Using PBE in SIESTA, we calculate the band gap of 11 crystals of space group Pm one after another until one reaches 1.287 eV within 0.100 eV. We use crystal structures that were previously relaxed with LDA. We list the known mean atomic mass of all candidates below.

<table>
<tr><th>candidate</th><th>mean atomic mass (u)</th></tr>
<tr><td>HfSi5N8</td><td>30.78</td></tr>
<tr><td>Si2GeN4</td><td>26.40</td></tr>
<tr><td>Zn5Hg3S8</td><td>74.07</td></tr>
<tr><td>Zr3Hf3C2N2</td><td>86.12</td></tr>
<tr><td>Si5PbN8</td><td>32.83</td></tr>
<tr><td>Zn5CdHg2Se8</td><td>92.02</td></tr>
<tr><td>HfSi4GeN8</td><td>33.97</td></tr>
<tr><td>NiPt7Si6Ge2</td><td>108.63</td></tr>
<tr><td>Zn5CdHg2Te8</td><td>116.33</td></tr>
<tr><td>Zn5CdHg2S8</td><td>68.56</td></tr>
<tr><td>TiSi8SnC10</td><td>25.57</td></tr>
</table>

Earlier results for crystals of space group Pm show that those with a higher mean atomic mass mostly have a smaller band gap, and this trend guides the choice among the candidates. A first calculation for Zn5CdHg2Se8 gives 0.674 eV. The value falls short of the target, and we choose Zn5Hg3S8, whose mean atomic mass is lower at 74.07 u. It gives 1.117 eV. A linear estimate from the last two points suggests a mean atomic mass near 67.18 u. The closest remaining candidate is Zn5CdHg2S8, at 68.56 u, giving 1.352 eV. This crystal therefore matches the target of 1.287 eV, and the search stops after three runs.